## Locating the biaxial strain in the (010) plane at which LuTiClO3 (C2/m) attains a prescribed mean nearest-neighbour distance

For LuTiClO3 (C2/m), the aim is to find the biaxial strain in the (010) plane at which the mean nearest-neighbour distance comes to 2.0812 Å within 0.0010 Å. Calculations with PBE, carried out in VASP, settle the matter. Runs are possible at no settings other than -1.6, -0.8, 0, +0.8 and +1.6 %, so the question can be answered only to within the spacing of this set.

At 0 %, the starting point, the result is 2.0756 Å. It is known that stretching a crystal usually moves its atoms apart. With the current value too low, this fixes the side on which the search must continue, and the run with +1.6 % returned 2.0866 Å. The last two runs, joined by a straight line, suggest that the target is reached at about +0.81 %. We therefore take +0.8 %, the nearest setting, and obtain 2.0809 Å. That is close enough to 2.0812 Å, so no further run is needed.

A complete record of the runs, listed in the order of their execution, is given in the table below.

<table>
<tr><th>strain (%)</th><th>mean nearest-neighbour distance (Å)</th></tr>
<tr><td>0</td><td>2.0756</td></tr>
<tr><td>1.6</td><td>2.0866</td></tr>
<tr><td>0.8</td><td>2.0809</td></tr>
</table>